Finding the biaxial strain in the (001) plane at which NbW4Mo2 (Cm) reaches a target density

At what biaxial strain in the (001) plane does NbW4Mo2 (Cm) reach a density of 14.66 g/cm³, within 0.02 g/cm³? Calculations with SevenNet-0 in SevenNet can answer that, as follows. Only the following settings can be run: -1.5, 0, +1.5 and +3 %.

I started at -1.5 %, which gives 14.88 g/cm³. So far the result is too high, and because stretching a crystal usually lowers its density, the search moves to +1.5 %. That run gives 14.65 g/cm³. That counts as a match for the target, and the search is finished after two runs. Interpolated between the calculated points, the setting for exactly 14.66 g/cm³ is roughly +1.37 %.